At what pressure does the volume per atom of Ge5SnN8 (R-3m) reach 10.134 Å³ within 0.020 Å³? Runs with LDA in GPAW settle this. Calculations are available only at 0, 2, 4 and 8 GPa, so the answer must be chosen from these settings.

The first run, at 0 GPa, gives 10.286 Å³. The value so far is too high. Since pressure lowers the volume per atom, the next run uses 4 GPa, which gives 10.123 Å³. The result is within the tolerance, which ends the search after two runs.